# Determining the pressure that yields a target density in Zn (hcp)

Calculations with PBEsol in the unnamed plane-wave code are used to find the pressure at which the density of Zn (hcp) matches 7.81 g/cm³, with a tolerance of 0.01 g/cm³. Runs were possible at -2, -1, 0, 0.3, 0.7, 1.5, 3, 5, 7.5 and 10 GPa only, and the discussion below is confined to these settings.

The first calculation, at 0 GPa, gives 7.75 g/cm³.

At 0.3 GPa, the calculation gives 7.78 g/cm³. This setting was selected because the preceding value was too low and because pressure raises the density.

A straight line through the last two results reaches the target at about 0.60 GPa. The nearest available setting is 0.7 GPa, which gives 7.81 g/cm³.

This is sufficiently close to the target value of 7.81 g/cm³, and the search ends here.